**Tuning the volume per atom of Ba2LaTaO6 (R-3) by biaxial strain in the (0001) plane**

The target is a volume per atom of 17.103 Å³ for Ba2LaTaO6 (R-3), with a tolerance of 0.040 Å³. The biaxial strain in the (0001) plane is varied between runs, each calculated with r2SCAN in the unnamed plane-wave code. At settings other than 0, +1.5, +3 and +4.5 %, no runs could be done.

The search begins at 0 %, where the result is 16.198 Å³.

It is known that stretching a crystal usually gives it more volume. With the current value too low, the search therefore moves to +3 %, where the result is 16.755 Å³.

A linear estimate from the last two results places the target near +4.9 %. The run is made at +4.5 %, the closest available setting, and yields 17.084 Å³.

Since this value satisfies the tolerance, the search terminates after three runs.